For SiPbN2 (P3m1), we want to find the biaxial strain in the (0001) plane at which the density comes to 6.798 g/cm³, within 0.007 g/cm³. We answer this with calculations using MACE-MPA-0+D3(BJ) in MACE 0.3.16. Only the following settings are open to us for calculations: -0.5, 0, +0.5 and +1 %. Any answer must come from one of these.

The first run, at 0 %, gives 6.890 g/cm³. The value so far is too high. We know that stretching a crystal usually lowers its density, so the next setting should lie on the side this points to. We try +0.5 %, which gives 6.844 g/cm³. A straight line through the last two runs reaches the target at about +1.00 %. The nearest setting available is +1 %, and it gives 6.796 g/cm³. Because this is within the tolerance, the search is finished after three runs.